Adjusting the pressure to obtain a target lattice parameter c for AlGaBN3 (P3m1)

We searched for the pressure that brought the lattice parameter c of AlGaBN3 (P3m1) to 7.1942 Å, within 0.0040 Å, using PET-MAD-S 1.6 calculations performed with UPET. The grid of settings comprised 0, 2.5, 5, 7.5 and 10 GPa only.

The first run, at 0 GPa, gave 7.2656 Å. Because pressure usually shortens the lattice parameters, and the result up to that point was too high, 5 GPa was chosen next. It gave 7.2273 Å. The straight line through the previous two runs crossed the target at about 9.3 GPa. At 10 GPa, the setting nearest to this, the value was 7.1925 Å. With this result inside the tolerance, the search ended.